How I found the share of Si replaced by Ge for a chosen volume per atom in Si2SnC3 (P3m1)

At what share of Si replaced by Ge does Si2SnC3 (P3m1) reach a volume per atom of 12.26 Å³, within 0.04 Å³? I worked it out with PBEsol calculations in GPAW 26.7.0. For this I'm restricted to runs at 0, 16.7, 50, 83.3 and 100 %.

First I tried 16.7 %. That gives 12.33 Å³. That is too high, and one run doesn't tell me which way to go, so I made a second run at 50 %. It gives 12.70 Å³. That step went the wrong way, so I tried 0 %, on the other side. It gives 12.15 Å³. I ended up bracketing 12.26 Å³ between 0 % and 16.7 %. These are adjacent settings and neither gets within the tolerance. Of the two, 16.7 % comes closest at 12.33 Å³, and linear interpolation puts the target at about 10 %.